Here we look for a crystal with an ionisation energy of 6.58 eV, within 0.10 eV, among 11 films with (100) faces. One candidate at a time is calculated with HSE06@PBE using GPAW 26.7.0. For the geometry, the structures were taken as relaxed earlier with PBE. From earlier calculations we already know the band gap of each candidate. The table lists them.

```
candidate	crystal structure	film	band gap (eV)
Zr2SiSnO8(100)	I-4m2	6.8 Å	4.1
HfO2(100)	P4_2/nmc	3.6 Å	5.7
Zn2CdSeS2(100)	Imm2	8.0 Å	2.8
Cs2SeC2SN2(100)	–	8 Å, Se at the surface	4.7
Al2InP3(100)	Cmc2_1	17.9 Å	2.4
ZnSiO3(100)	C2/m	11.8 Å	3.1
GaIn2AsP2(100)	Imm2	4.2 Å	2.5
CO2(100)	P4_12_12	8.2 Å	7.3
GaAlN2(100)	–	10 Å, Al at the surface	3.6
CdSO4(100)	Pmn2_1	16.4 Å	4.6
HfSnO4(100)	P-42_1m	9.7 Å	4.0
```

What do earlier results for films with (100) faces tell us? Mostly, a larger band gap goes together with a higher ionisation energy, and we will let this guide the choice. As a first try, GaIn2AsP2(100) gives 5.77 eV. Because the result is too low, we choose ZnSiO3(100), whose band gap of 3.1 eV is larger. Its result is 7.74 eV. Next, we draw a straight line through the last two results. It meets the target near a band gap of 2.7 eV, so we take Zn2CdSeS2(100), the closest remaining candidate at 2.8 eV, and get 6.58 eV. This crystal matches the target, which ends the search after three runs.